Goal: among 13 films with (11-20) faces that contain silicon, find one whose work function is 4.95 eV, allowing 0.05 eV either way. We run PBEsol in Quantum ESPRESSO 7.5 for one candidate at a time. The table below lists the mean nearest-neighbour distance for each candidate, as found in earlier calculations.

| candidate | crystal structure | film | mean nearest-neighbour distance (Å) |
|---|---|---|---|
| CoNiIrSi6(11-20) | P3m1 | 3.9 Å | 2.2919 |
| SiC3(11-20) | R3m | 7.1 Å | 1.5820 |
| Y3Si2I(11-20) | P-3m1 | 6.2 Å | 2.8380 |
| VCoNiSi3(11-20) | R3m | 5.7 Å | 2.2667 |
| Si5Ge4C(11-20) | R3m | 7.5 Å | 2.2263 |
| CoNiSi2Ge2(11-20) | R-3m | 3.9 Å | 2.2776 |
| YTaBe2Si2(11-20) | P-3m1 | 3.7 Å | 2.3678 |
| Si2GeC(11-20) | P3m1 | 5.1 Å | 1.9884 |
| Co3Si2(11-20) | P-6m2 | 3.8 Å | 2.2788 |
| SiSn(11-20) | NiAs type | 7.6 Å | 2.7412 |
| LaNi2Si(11-20) | R-3m | 8.0 Å | 2.4470 |
| NbSi2C3(11-20) | P3m1 | 7.9 Å | 1.8723 |
| CaSi2(11-20) | CdI2 type | 15.5 Å | 2.5915 |

Earlier results for films with (11-20) faces that contain silicon show that those with a larger mean nearest-neighbour distance mostly have a smaller work function. We use that to pick the next candidate.

First up is VCoNiSi3(11-20), with a work function of 4.73 eV. That is too low, so we pick a crystal with a smaller mean nearest-neighbour distance next: Si5Ge4C(11-20), whose mean nearest-neighbour distance is 2.2263 Å. It gives 4.83 eV. Too low, so the next candidate should have a smaller mean nearest-neighbour distance. We take Si2GeC(11-20) (1.9884 Å) and get 5.00 eV. This crystal meets the target of 4.95 eV within the tolerance, and the search ends.